How the share of Ga replaced by Sc was adjusted to set the band gap of GaInCu2O4 (P-3m1)

In this example we wanted to know at which share of Ga replaced by Sc the band gap of GaInCu2O4 (P-3m1) reached 0.444 eV, within 0.008 eV. We answered this with PBE calculations in CP2K. We could only run calculations at 0, 33.3, 66.7 and 100 %, so we limited the search to these settings.

We started at 100 % and got 0.467 eV. We had started at one end of the range, and the result there was already too high. Because no setting lay further out on that side, the search could only continue in the other direction. The next run used 33.3 % and returned 0.385 eV. The last two runs defined a straight line, which met the target at about 81 %. We chose 66.7 % as the nearest setting, and it gave 0.448 eV. This was within the tolerance, so the search stopped here.